At which biaxial strain in the (110) plane does the density of ZrHfSi2O8 (I-4m2) reach 5.623 g/cm³, within 0.005 g/cm³? Calculations with PBE in VASP 6.6.1 answer this. Keep in mind that the crystal can be computed at -1, -0.5, 0, +0.5 and +1 % only.

Starting at 0 %, we obtain 5.666 g/cm³. The value so far is too high. Since stretching a crystal usually lowers its density, the next setting to try is +1 %, which gives 5.620 g/cm³. No more runs are needed, since this result is within the tolerance of the target. If we interpolate between the runs, exactly 5.623 g/cm³ corresponds to about +0.935 %.